Finding the strain along [0001] under uniaxial stress that gives AlGaSbAs (R3m) a chosen volume per atom

Calculations with PBEsol, run in VASP, can tell us at which strain along [0001] under uniaxial stress the volume per atom of AlGaSbAs (R3m) comes to 25.803 Å³, within a tolerance of 0.010 Å³. The calculations can only be carried out at a fixed set of settings, namely 0, +0.5, +1 and +1.5 %.

The search opens at 0 %, with a result of 25.721 Å³. It is known that stretching a crystal usually gives it more volume. Because the result obtained so far is too low, the next run uses +0.5 %, and it yields 25.797 Å³. The value now falls within the accepted range around the target, so the search is complete after two runs.